Target: mean nearest-neighbour distance of LaPd2Ge2 (I4/mmm) at 2.6746 Å ± 0.0007 Å. Variable: strain along [100] under uniaxial stress. Method r2SCAN, program VASP 6.6.1. Runs are available only at 0, +1, +2 and +3 %.

Initial setting 0 %, result 2.6880 Å. Result of the first run is above the target. That run already sat at the limit of the range, so the search can only move one way. +2 % gives 2.6793 Å. From a linear fit to the last two runs, target near +3.1 %. Closest setting +3 % gives 2.6745 Å. That meets the tolerance. No further runs needed.